This section determines which biaxial strain in the (0001) plane brings the strain normal to the plane of Sc2GaInSe6 (R3) to 2.02 % within 0.20 %, using SevenNet-0 in SevenNet. Calculations are available only at -2, -1, +1 and +2 %.

At +2 %, the starting point, the value is −2.06 %. It is known that a crystal that is stretched in a plane usually gets thinner across it. Given a result that is too low, the search continued with −1 %, which gave 1.06 %.

From a linear estimate through the last two points, the target lies at about −1.9 %. The next run therefore uses −2 % and gives 2.14 %. This satisfies the tolerance around the target 2.02 %, and the search concludes after three runs.